The task was to find the biaxial strain in the (111) plane that brought the minimum direct gap of NaBr (rock salt) to 5.021 eV, within 0.010 eV. Each run was an r2SCAN calculation done in VASP. We could only run calculations at 0, +1, +2 and +3 %, so we limited the search to these settings.

We began with a run at +3 %, which gave 4.758 eV. We had started at one end of the range, and the result there was already too low. Because no setting lay further out on that side, the search could only continue in the other direction. The next run used +2 % and returned 4.847 eV. From the last two points, a straight line gave about 0.0 % for the target. The nearest available setting was 0 %. It gave 5.027 eV. Since this was close enough to the target of 5.021 eV, no further runs were needed.